## A crystal with a set volume per atom among crystals that contain germanium

Which of 10 crystals that contain germanium has a volume per atom of 13.06 Å³, within 0.40 Å³? The volume per atom is calculated with PBE+SOC in the unnamed plane-wave code, one candidate at a time. Each candidate's mean atomic mass is known in advance and listed below.

| candidate | structure | mean atomic mass (u) |
|---|---|---|
| Si3GeC2 | P3m1 | 30.2 |
| GaGe | I-4m2 | 71.2 |
| TaGe | I-4m2 | 126.8 |
| TiGe | I-4m2 | 60.2 |
| Si2GeO6 | C2 | 25.0 |
| GeSn3C2 | P3m1 | 75.5 |
| GePb3C2 | P3m1 | 119.7 |
| In2Ge2O7 | Fd-3m | 44.3 |
| RbGeIBr2 | P4/mmm | 89.0 |
| SiGe | I-4m2 | 50.4 |

Earlier results for crystals that contain germanium show that a higher mean atomic mass mostly goes with a larger volume per atom. This guides the choice.

First calculated is RbGeIBr2: 37.14 Å³.

Too high, so the search moves to a lower mean atomic mass and takes Si3GeC2 (30.2 u), which yields 13.12 Å³.

This crystal fits the target, and no further candidates are needed.